# Which strain along [0001] under uniaxial stress gives MoN (NiAs type) the wanted uniaxial stress

We search for the strain along [0001] under uniaxial stress that brings the uniaxial stress of MoN (NiAs type) to −14.16 GPa, allowing 2.00 GPa, using LDA in SIESTA. We can run the calculation at -2.4, -1.2, +1.2 and +2.4 %, but not at any other setting.

Starting from +1.2 %, the calculation returns 7.95 GPa. Setting −1.2 % is tried next and gives −8.30 GPa. The choice follows from the last result being too high, since more stretching needs more tensile stress.

The straight line through the last two results meets the target at roughly −2.1 %. Running at the nearest setting, −2.4 %, gives −17.66 GPa. Between the neighbouring settings −2.4 % and −1.2 %, the result passes −14.16 GPa, but neither setting lands within the tolerance. The best available is −2.4 %, which gives −17.66 GPa. Interpolating linearly between the two results gives an estimate of about −2.0 %.